Which of 8 films that contain oxygen has an electron affinity of 3.256 eV, within 0.200 eV? The electron affinity is calculated for one candidate at a time, with PW91 in SIESTA. The geometry was not relaxed here. That step used PBE beforehand.

From earlier calculations, we already have the band gap for each candidate:

| candidate | crystal structure | film | band gap (eV) |
|---|---|---|---|
| HfGeO4(100) | Cmmm | 13.2 Å | 0.92 |
| LaAlO3(100) | I4/mcm | 8.1 Å | 3.76 |
| LiAlO2(001) | P4_12_12 | 7.9 Å | 3.75 |
| Ga2O3(100) | C2/m | 18.2 Å | 1.88 |
| AlInCdO4(11-20) | R3m | 6.7 Å | 1.24 |
| LiO(11-20) | P6_3/mmc | 7.9 Å | 1.77 |
| GeSnO4(010) | Cmmm | 6.6 Å | 1.16 |
| CsClO3(100) | Pmn2_1 | 13.1 Å | 5.24 |

A rule from earlier results applies to films that contain oxygen. Those with a larger band gap mostly have a smaller electron affinity. So the band gap guides the choice.

1. For GeSnO4(010), the first candidate, the calculation gives 6.423 eV.
2. Too high. We move to a larger band gap and pick LiAlO2(001) (3.75 eV). The result is 2.626 eV.
3. Too low. We move to a smaller band gap and pick Ga2O3(100) (1.88 eV). The result is 5.192 eV.

Summary of the search: three runs in total, and no crystal found. Judging by the results and the guiding rule, the wanted band gap lies between 1.88 eV and 3.75 eV. No untried candidate has a value in this interval. Nearest was LiAlO2(001), with 2.626 eV.